Take 13 gallium-doped crystals. We look for a maximum gap near the Fermi level of 4.277 eV, with a tolerance of 0.200 eV. We calculate one crystal after another with PBEsol in VASP.

Here is the change in volume per atom of each candidate. We know these from earlier calculations.

| candidate | crystal structure | defect | change in volume (%) |
|---|---|---|---|
| Mg2SiO4 | spinel | Ga-doped, cell of 28 atoms | 2.953 |
| ZnIn4CdO8 | F-43m | Ga-doped, cell of 28 atoms | -2.329 |
| Zn3CdTe2Se2 | Cmm2 | Ga-doped, cell of 32 atoms | -0.286 |
| ZrC | P6_3mc | Ga-doped, cell of 36 atoms | -1.060 |
| Mg3Zn5O8 | P3m1 | Ga-doped, cell of 48 atoms | 0.543 |
| Si3Sn3N8 | C2 | Ga-doped, cell of 28 atoms | 1.321 |
| ZnCu2GeS4 | I-42m | Ga-doped, cell of 40 atoms | -0.018 |
| GeSn3O8 | P2 | Ga-doped, cell of 24 atoms | -1.741 |
| HfSiO4 | F-43m | Ga-doped, cell of 24 atoms | 4.074 |
| SrTiO3 | cubic perovskite | Ga-doped, cell of 35 atoms | 0.110 |
| Na2CdSiO4 | C222_1 | Ga-doped, cell of 32 atoms | 1.430 |
| Si3Sn2C5 | R3m | Ga-doped, cell of 30 atoms | 0.998 |
| Si7Sn | I-42m | Ga-doped, cell of 32 atoms | -1.357 |

We can lean on earlier results for gallium-doped crystals. In those, the maximum gap near the Fermi level is mostly larger where the change in volume per atom is larger. So we pick candidates with that in mind. Take Ga-doped Si3Sn2C5 first. It gives 1.017 eV. Below target. We go to Ga-doped HfSiO4, with its larger change in volume per atom of 4.074 %, and get 4.739 eV. The last two results define a straight line. That line reaches the target near a change in volume per atom of 3.692 %. So we take Ga-doped Mg2SiO4, at 2.953 %, and get 4.378 eV. That result falls inside the tolerance. The search ends here with this crystal, after three runs.